The question was at which biaxial strain in the (0001) plane the strain normal to the plane of WMoSe2S2 (P3m1) would be -1.022 %, with a tolerance of 0.100 %. It was answered by runs with rev-vdW-DF2 in CP2K. The runs were restricted to the following settings: -2.4, -1.2, +1.2 and +2.4 %.

A first calculation at +1.2 % yielded -0.510 %. The result up to this point was too high. Because a crystal that is stretched in a plane usually gets thinner across it, the setting was changed to +2.4 %. This gave -1.019 %. This lay within the tolerance, and no further settings were tried.